Matching a required band gap within crystals of four elements

The search covers 12 crystals of four elements. Target: a band gap of 6.318 eV, tolerance 0.200 eV. Each candidate is calculated separately with r2SCANh in VASP. The geometries used here come from an earlier relaxation with PBE.

The candidates and their known mean atomic mass values are as follows.

```
candidate            mean atomic mass (u)
Ga2InAs2P (P3m1)                    72.51
ZnHgTeSe (P3m1)                    118.14
LuScSi2O7 (C2)                      35.28
Sc2HfSiO7 (Cm)                      37.13
Hf2TiPb3O9 (P4/mmm)                 78.03
Mg2Zn2HF7 (Cm)                      26.11
KNaTe2H2 (Pm)                       53.22
Sr2HfTiO6 (P4/m)                    49.76
SrSc2SnO6 (R32)                     39.22
Sr2HfTiO6 (P4/mmm)                  49.76
MgHg4Te4Se (I-4)                   141.60
Hf2TiPb3O9 (Cm)                     78.03
```

Earlier results for crystals of four elements show that a higher mean atomic mass mostly goes with a smaller band gap. This guides the choice among crystals of four elements.

1. ZnHgTeSe is calculated first. Its band gap is 0.568 eV.
2. To raise the value, a crystal with a lower mean atomic mass is taken: Mg2Zn2HF7, at 26.11 u. Its result is 6.325 eV.

This is the crystal sought, and the search ends.